Selecting from crystals of space group P3m1 that contain nitrogen by minimum direct gap

The task is to find which of 9 crystals of space group P3m1 that contain nitrogen has a minimum direct gap of 4.08 eV, within 0.10 eV. The minimum direct gap is calculated for one candidate at a time, with rSCAN in VASP. The structures used here come from an earlier relaxation with PBE.

Each candidate appears below with its known mean atomic mass.

```
candidate   mean atomic mass (u)
Al3GaB2N6                   21.4
ScGaN2                      35.7
Al2Ga3InN6                  38.5
GaSbN2                      54.9
GaInN2                      53.1
YGaN2                       46.7
Al3GaIn2N6                  38.7
GaAl3N4                     25.8
Y3Al2InN6                   43.3
```

Within crystals of space group P3m1 that contain nitrogen, the minimum direct gap is mostly smaller where the mean atomic mass is higher. This rule from earlier results directs the search.

The first run is for YGaN2. It gives 1.37 eV. The target is higher than this. A lower mean atomic mass is needed. Al3GaB2N6, with 21.4 u, yields 4.04 eV. This is within the tolerance. This crystal is the one sought.